The target is a formation energy of -1.614 eV/atom, within 0.100 eV/atom, and the candidates are 16 crystals that contain praseodymium. Calculations with PBEsol in VASP 6.6.1 are run for one of them at a time.

The following table lists the mean nearest-neighbour distance for each candidate, taken from earlier calculations.

| candidate | structure | mean nearest-neighbour distance (Å) |
|---|---|---|
| Pr2TeO2 | P-3m1 | 2.5069 |
| LaPrCl6 | P-6 | 2.8872 |
| Pr2CuO4 | I4/mmm | 2.1578 |
| Pr2Au2Sn | P4/mbm | 2.9339 |
| CePrH4 | R-3m | 2.3258 |
| Pr2TiMnO6 | Fm-3m | 2.0494 |
| Pr3InO | Pm-3m | 2.6159 |
| PrCrS3 | cubic perovskite | 2.4609 |
| PrCdHg2 | Heusler | 3.1184 |
| Pr2O3 | P-3m1 | 2.3423 |
| Pr2O3 | P6/mmm | 2.3543 |
| PrOs4P12 | Im-3 | 2.3653 |
| Pr3BePTe4 | P-43m | 2.6978 |
| PrTaTe | P4/nmm | 2.9538 |
| PrNi2Si3 | P6/mmm | 2.4855 |
| Pr2MnN2Cl2 | I4/mmm | 2.3500 |

Among crystals that contain praseodymium, a larger mean nearest-neighbour distance has mostly gone with a higher formation energy in earlier results. We use this to decide which candidate to try.

First we calculate PrNi2Si3 and obtain -0.710 eV/atom. Too high. The next candidate, Pr2CuO4, has a smaller mean nearest-neighbour distance of 2.1578 Å and gives -2.761 eV/atom. From a linear estimate based on the last two results, the target lies at a mean nearest-neighbour distance of about 2.3411 Å. The nearest remaining candidate, Pr2O3 (P-3m1) with 2.3423 Å, gives -3.435 eV/atom. Contrary to the rule of thumb, Pr2O3 (P-3m1) took us further from the target. The mean nearest-neighbour distance alone does not decide the outcome, and we carry on. We are below the target, so we move to a larger mean nearest-neighbour distance and take PrCrS3 (2.4609 Å). The result is -1.140 eV/atom. We are above the target, so we move to a smaller mean nearest-neighbour distance and take Pr2MnN2Cl2 (2.3500 Å). The result is -1.596 eV/atom. The search is complete after five runs, since this crystal meets the requirement.